## Tuning the maximum atomic spin moment of FeNi5Pt2 (P4/mmm) by biaxial strain in the (001) plane

Looking for the biaxial strain in the (001) plane that gives FeNi5Pt2 (P4/mmm) a maximum atomic spin moment of 2.938 μB (within 0.004 μB). Using PBEsol in FLEUR MaX-R8.1. Settings are limited to -1.5, -0.75, 0, +0.75 and +1.5 %. Other values cannot be run.

At 0 % the value is 2.920 μB. Under the target. A second setting is needed, -1.5 %. Result is 2.864 μB. By a straight line through the last two points, the target lies at about +0.48 %. The run at +0.75 %, the closest setting available, gives 2.940 μB. This meets the target of 2.938 μB. Done after three runs.